**Selecting from crystals of space group P3m1 by maximum zone-centre phonon frequency without LO shift**

The task is to find, among 15 crystals of space group P3m1, a crystal whose maximum zone-centre phonon frequency without LO shift is 153.8 cm⁻¹ to within 6.0 cm⁻¹. Candidates are computed one by one with PBE+D3(BJ) in the unnamed code. Earlier calculations give the following values of volume per atom for the candidates.

| candidate | volume per atom (Å³) |
|---|---|
| NaInI4 | 34.6 |
| Al4Te2SeS | 26.6 |
| Ga2In2TeSe3 | 28.2 |
| Hf3TiSe4S4 | 22.1 |
| BiPTe2 | 27.9 |
| Ga8Se5S3 | 23.3 |
| TiSnSeS3 | 20.7 |
| Ga4TeSeS2 | 24.2 |
| W2Mo2TeSe7 | 20.3 |
| Li2Ga2TeSe3 | 24.9 |
| Al3Ga5Se8 | 24.5 |
| In4Se3S | 28.7 |
| Ga2TeSe | 27.3 |
| ScInTe3 | 33.5 |
| Zn3In2S6 | 21.3 |

The choice is guided by what earlier results show for crystals of space group P3m1, namely that a larger volume per atom mostly comes with a lower maximum zone-centre phonon frequency without LO shift.

The search begins with W2Mo2TeSe7, which gives 346.4 cm⁻¹. To bring the value down, we pick In4Se3S, whose volume per atom of 28.7 Å³ is larger. This yields 258.7 cm⁻¹. That is too high, so next we take a crystal with a larger volume per atom: NaInI4, whose volume per atom is 34.6 Å³. It gives 157.1 cm⁻¹. This is the crystal we were looking for, and the search ends here.